At which pressure does the band gap of Sr3ZrHfTiO9 (Amm2) reach 2.60 eV, within 0.01 eV? Calculations with LDA in VASP 6.6.1 answer this. Each candidate setting must come from this list: 0, 5, 10 and 20 GPa.

The search opens at 0 GPa with a result of 2.56 eV.
No setting lies past the first one, and that first run gives a value that is too low. The search therefore turns to the remaining side and tries 10 GPa, which produces 2.64 eV.
A straight line through the last two runs reaches the target at about 5.0 GPa. The nearest available setting is 5 GPa, and it gives 2.60 eV.
That is within the tolerance, so the search stops here.